I want to find, among 11 crystals that contain aluminium, one with a band gap of 4.02 eV, within 0.20 eV. I compute the candidates one after another with revPBE in FLEUR. The crystal structures were relaxed beforehand with PBE. Known beforehand is the mean atomic mass of each candidate, as listed here:

| candidate | structure | mean atomic mass (u) |
|---|---|---|
| Sc5Al3N8 | P2/m | 26 |
| Al4CoNi2Ru | R-3m | 48 |
| AlGaIn2O6 | R3 | 42 |
| AlN | wurtzite | 20 |
| AlMo | Cmmm | 61 |
| ScAl3In2N6 | P3m1 | 37 |
| AlCuO2 | R-3m | 31 |
| LuAl2BiO6 | R3 | 53 |
| LiAlO2 | R-3m | 16 |
| AlAgO2 | R-3m | 42 |
| AlAuO2 | R-3m | 64 |

I guide the choice by a trend seen in earlier results for crystals that contain aluminium: those with a higher mean atomic mass mostly have a smaller band gap.

For the first candidate, Sc5Al3N8, the result is 0.54 eV. The value is below the target. I move to LiAlO2, whose mean atomic mass is lower (16 u), and obtain 4.06 eV. This is the crystal sought. The search is complete.